## Screening crystals that contain tungsten by c-axis Drude plasma energy

I searched 10 crystals that contain tungsten for a c-axis Drude plasma energy of 4.799 eV, allowing 0.200 eV either way, calculating one candidate at a time with PBEsol in Quantum ESPRESSO. From earlier calculations I already have the volume per atom of every candidate. They are listed here:

\begin{tabular}{lr}
\hline
candidate & volume per atom (Å³) \\
\hline
VWMoC (P3m1) & 12.784 \\
WMoSiC (P3m1) & 12.335 \\
Nb2W (I4/mmm) & 16.768 \\
TiTaW2 (P4/mmm) & 16.031 \\
TaW2N3 (P-6m2) & 10.254 \\
Al3W2 (I4/mmm) & 15.179 \\
Nb2WCN2 (P3m1) & 10.560 \\
Ti2W3 (I4/mmm) & 15.799 \\
TaWC (P3m1) & 12.913 \\
TaW2Mo (P4mm) & 15.971 \\
\hline
\end{tabular}

In my earlier results for crystals that contain tungsten, those with a larger volume per atom mostly also have a higher c-axis Drude plasma energy. I used this to guide the choice, but only within crystals that contain tungsten.

The search began with TaW2Mo, which gave a c-axis Drude plasma energy of 7.317 eV.

To bring the value down, I turned to a crystal with a smaller volume per atom. That was TaWC, at 12.913 Å³, which gave 6.173 eV.

That is too high, so I moved to a crystal with a smaller volume per atom: WMoSiC, at 12.335 Å³. It gave 4.761 eV.

The value is close enough to 4.799 eV, so this crystal is the one I wanted, found after three runs.